Among 12 crystals of three elements, a crystal with an effective hole mass of 2.50 mₑ (tolerance 0.09 mₑ) is sought. Each candidate is calculated separately with rev-vdW-DF2 in CP2K. Structural relaxation was performed separately, with r2SCAN+D3(BJ). The band gap of each candidate, known from earlier calculations, is listed below.

```
candidate  structure  band gap (eV)
MoTeSe        P6_3mc           0.66
Si2H2O3          R-3           6.23
Ge2H2O3          R-3           4.33
HfSeS         P2_1/m           0.75
HfSeS           C2/m           0.61
Hf2Se3S         P3m1           0.48
Mo2TeS3           Cm           0.68
W2Se3S          C2/m           0.91
WMo2Se6           Cm           0.89
Sn2SeS3         P3m1           0.68
Mo3TeSe5          Cm           0.82
W2SeS3            Cm           0.95
```

In earlier results for crystals of three elements, crystals with a larger band gap mostly also had a larger effective hole mass, and this is used to direct the search.

For HfSeS (P2_1/m), the first crystal calculated, the effective hole mass comes out as 0.30 mₑ. The value is too low. Ge2H2O3, with its larger band gap of 4.33 eV, is calculated next and yields 2.44 mₑ. This crystal meets the criterion, which concludes the search.